To find the strain along [010] under uniaxial stress at which MgZnF4 (Cmmm) has a mean nearest-neighbour distance of 1.9534 Å within 0.0010 Å, runs at several settings are calculated with LDA in VASP 6.6.1. Calculations are available only at -1.6, -0.8, 0, +0.8 and +1.6 %.

The search begins at 0 %, which gives 1.9643 Å. The value found up to this point is too high. Stretching a crystal usually moves its atoms apart, so the search moves to −0.8 %, where the result is 1.9589 Å. Drawing a straight line through the last two results puts the target near −1.61 %. The run is made at −1.6 %, the nearest available setting, and gives 1.9539 Å. That is close enough to the target of 1.9534 Å, and the search stops here.